Calculations with VASP at the PBEsol level were carried out candidate by candidate to find which of 9 crystals that contain nitrogen has a Young's modulus of 105 GPa within 10 GPa. From earlier calculations, the formation energy is available for all candidates. These values are listed below.

\begin{tabular}{lr}
\hline
candidate & formation energy (eV/atom) \\
\hline
YSc3In2N6 (C2/m) & -1.24 \\
TiNb2CN2 (Amm2) & -1.03 \\
BaLi4N2 (I4\_1/amd) & -0.46 \\
Ti2NbCN2 (P3m1) & -1.45 \\
K2NaN9 (C2/m) & -0.22 \\
ScAlIn2N4 (R-3m) & -0.69 \\
ZrHf3N4 (P4/mmm) & -1.97 \\
Ti3GaN2 (P6\_3/mmc) & -1.55 \\
Y2ScN3 (Immm) & -1.90 \\
\hline
\end{tabular}

The choice among the candidates is guided by earlier results for crystals that contain nitrogen, in which a higher formation energy mostly came with a lower Young's modulus.

A first calculation for ScAlIn2N4 gives 294 GPa. The value lies above the target, and the next candidate, K2NaN9, has a higher formation energy of -0.22 eV/atom. It yields 13 GPa. A linear estimate from the last two results places the target near a formation energy of -0.37 eV/atom. The closest remaining candidate is BaLi4N2, with -0.46 eV/atom. It gives 56 GPa. The search therefore concludes without finding a suitable crystal. According to the guiding rule and the values obtained so far, the formation energy of the wanted crystal should lie between -0.69 eV/atom and -0.46 eV/atom, but every untried candidate lies outside this window. The nearest value, 56 GPa, was found for BaLi4N2.